## SiGe (zinc blende): the share of Ge replaced by C required for a given Young's modulus

The share of Ge replaced by C at which the Young's modulus of SiGe (zinc blende) reaches 131.3 GPa, within 9.0 GPa, was determined by calculations with PBE in GPAW 26.7.0. Calculations are restricted to the settings 0, 25, 75 and 100 %, and no others can be run.

First, a run at 75 % was made, giving 259.5 GPa. Too high a value was obtained, and one run does not show which way to go. A second run at 25 % gave 154.9 GPa. The last step went the right way but not far enough, so 0 %, further on, was run next. It gave 133.0 GPa. This lies within the tolerance, and the search was stopped after three runs.